We want to find the strain along [0001] under uniaxial stress at which GaInP2 (P3m1) has a phonon-limited electron mobility at 300 K of 2166.4 cm²/(V s), to within 30.0 cm²/(V s). The calculations are done with PBEsol in Quantum ESPRESSO. Mobilities combine HSE06 bands (VASP) with GGA electron–phonon couplings (Quantum ESPRESSO). Each run must use one of the settings -1, -0.5, 0, +0.5 and +1 %. Other settings are not available.

The first run, at 0 %, gives 1958.8 cm²/(V s). Too low. To learn the direction, we make a second run at -1 %, which yields 1636.7 cm²/(V s). The last two runs, joined by a straight line, point to roughly +0.64 %. At +0.5 %, the nearest setting available, the result is 2145.6 cm²/(V s). With this, the target of 2166.4 cm²/(V s) is met within the tolerance, and the search stops.